This search determines the biaxial strain in the (001) plane that gives Al2AsP (P-4m2) a strain normal to the plane of -1.3 % within 0.2 %. Each run is a PBE calculation in VASP. Only the following settings can be computed: -2.4, -1.2, +1.2 and +2.4 %.

The initial run is at +2.4 %. It gives -2.4 %.

The last result is too low. Given that a crystal that is stretched in a plane usually gets thinner across it, the search moves to +1.2 %. This setting yields -1.2 %.

With this result the target of -1.3 % is met within the tolerance, after two runs in total.